At which strain along [111] under uniaxial stress does the minimum direct gap of MgSe (rock salt) come to 2.312 eV, within 0.007 eV? This is answered with calculations using PBEsol in FLEUR. All structures used here had first been relaxed with r2SCAN. The choice is limited to -3, -2, -1 and 0 %, because runs were possible only at these settings.

The search begins at 0 %, and the result there is 2.456 eV.

With the first run at the limit of the range and its value too high, only the settings on the far side were left to try. -1 % came next and gave 2.414 eV.

The last two runs give a linear estimate of about -3.4 %. The nearest setting to this is -3 %, where the result is 2.312 eV.

This meets the target within the tolerance, which ended the search.

The following table gives every run from this section in the order of calculation.

```
strain (%)  minimum direct gap (eV)
0                             2.456
-1                            2.414
-3                            2.312
```